Finding a crystal with a given formation energy among crystals that contain tungsten

The aim was to find, among 11 crystals that contain tungsten, one whose formation energy is -2.5946 eV/atom to within 0.0500 eV/atom, calculating candidates one after another with r2SCAN in VASP 6.6.1. For each candidate the mean atomic mass was known beforehand, as the table shows.

```json
[
  {"candidate": "AuW3", "structure": "Fm-3m", "mean atomic mass (u)": 187.12},
  {"candidate": "Ag3W", "structure": "Cu3Au type", "mean atomic mass (u)": 126.86},
  {"candidate": "ZrTiW2C4", "structure": "C2/m", "mean atomic mass (u)": 69.35},
  {"candidate": "W2MoN3", "structure": "Imm2", "mean atomic mass (u)": 84.28},
  {"candidate": "NbCrW2N4", "structure": "P3m1", "mean atomic mass (u)": 71.08},
  {"candidate": "NbPdW2Si5", "structure": "Cm", "mean atomic mass (u)": 78.60},
  {"candidate": "TiWO5", "structure": "Pmm2", "mean atomic mass (u)": 44.53},
  {"candidate": "Ni4WMo3S16", "structure": "C2", "mean atomic mass (u)": 50.81},
  {"candidate": "TiAlWC", "structure": "P-6m2", "mean atomic mass (u)": 67.67},
  {"candidate": "ZnCdW2Se8", "structure": "P2", "mean atomic mass (u)": 98.10},
  {"candidate": "WGeSn", "structure": "C2/m", "mean atomic mass (u)": 125.06}
]
```

Among crystals that contain tungsten, a higher mean atomic mass has mostly gone with a higher formation energy in earlier results, and this guides which candidate to try.

Starting with TiAlWC, we obtain -0.5023 eV/atom.

Since the result is too high, we chose TiWO5, whose mean atomic mass is lower at 44.53 u, and obtained -2.6282 eV/atom.

The result falls within the tolerance, so this is the crystal the search was looking for.